## Na5LiSe6 (P-62m): pressure needed for a given mean nearest-neighbour distance

Target: a mean nearest-neighbour distance of 2.6388 Å (within 0.0030 Å) for Na5LiSe6 (P-62m). The pressure is varied and each setting is calculated with PBEsol in GPAW. Calculations are available only at 0, 1.5, 3, 4.5 and 6 GPa.

At 1.5 GPa, the starting point, the result is 2.6819 Å. So far the value is too high. It is known that pressure usually brings the atoms closer together. Accordingly 3 GPa is tried next and yields 2.6646 Å. Right direction, not far enough: the next run is at 4.5 GPa, giving 2.6509 Å. Drawing a straight line through the last two runs puts the target near 5.8 GPa. The closest available setting is 6 GPa, which gives 2.6387 Å. The run at 6 GPa gives 2.6387 Å, which meets the target of 2.6388 Å.